Which of 10 crystals that contain aluminium has a minimum direct gap of 5.74 eV within 0.20 eV? To answer this, candidates were calculated one after another using G0W0@PBEsol as implemented in VASP. Structural relaxation had been carried out with PBEsol before the present calculations.

The following table gives the known mean atomic mass for every candidate.

| candidate | structure | mean atomic mass (u) |
|---|---|---|
| BaHfAl2O6 | P4/mmm | 46.58 |
| AlN | zinc blende | 20.49 |
| ScAl2GaN4 | Pm | 28.08 |
| InAlN2 | R3m | 42.45 |
| AlGa4InP6 | R3 | 50.54 |
| LiAlO2 | R-3m | 16.48 |
| Al4SbAs2P | Pm | 51.31 |
| AlBN2 | C2 | 16.45 |
| Al3BN4 | P-43m | 18.47 |
| LaAlO3 | I4/mcm | 42.78 |

Previous results for crystals that contain aluminium show a general tendency for the minimum direct gap to be smaller when the mean atomic mass is higher, and candidates were chosen with this in mind. The first calculation, for Al4SbAs2P, yields a minimum direct gap of 1.63 eV. The value lies below the target. The next candidate, AlN, has a lower mean atomic mass of 20.49 u and yields 5.76 eV. The search thus ends with this crystal, whose value agrees with the target of 5.74 eV within the tolerance.